The aim is to find the pressure at which the minimum direct gap of Ba2ZrTiO6 (Pmm2) reaches 2.644 eV, within 0.007 eV. Calculations with optB86b-vdW in VASP 6.6.1 are used to answer this. Structural relaxation was carried out in advance with PBE, and the values were calculated for those structures. Only the settings 0, 3, 6, 9 and 12 GPa were available for the runs.

We start at 0 GPa, where the calculation yields 2.720 eV.

The opening run sat at one end of the available settings, and the value it produced was too high. The remaining candidates all lie on one side, so 6 GPa comes next. Its result is 2.709 eV.

The result moved toward the target without reaching it, and we continue to 9 GPa, which yields 2.646 eV.

The result lies within the tolerance, and the search is complete after three runs.